This memo reports a search for the pressure at which TaC (rock salt) has a product of resistivity and mean free path of 6.843 ×10⁻¹⁶ Ω m², to within 0.006 ×10⁻¹⁶ Ω m². All runs use PBEsol in VASP 6.6.1. Only the following settings can be checked: 0, 2.5, 5, 7.5 and 10 GPa.

At 7.5 GPa, the starting point, the result is 6.882 ×10⁻¹⁶ Ω m². A second point is needed to find the direction, as the value is too high. At 2.5 GPa it is 6.942 ×10⁻¹⁶ Ω m². A straight line through the last two runs reaches the target at about 10.7 GPa. The nearest available setting is 10 GPa, which gives 6.845 ×10⁻¹⁶ Ω m². The result meets the target (6.843 ×10⁻¹⁶ Ω m²) within tolerance. Search complete.

Run log, in chronological order:

| pressure (GPa) | resistivity × mean free path (×10⁻¹⁶ Ω m²) |
|---|---|
| 7.5 | 6.882 |
| 2.5 | 6.942 |
| 10 | 6.845 |